Using AM05 in VASP, the pressure is varied until the volume per atom of InBiS2 (P-6m2) lies within 0.200 Å³ of 25.760 Å³. Runs are possible at 0, 1.5, 3 and 6 GPa only, so the answer has to be one of these settings.

The search begins at 0 GPa, with a result of 28.373 Å³. It is known that pressure lowers the volume per atom. With the current value too high, this points to 3 GPa, and the result there is 25.889 Å³. That result lies close enough to 25.760 Å³, so no further run is needed.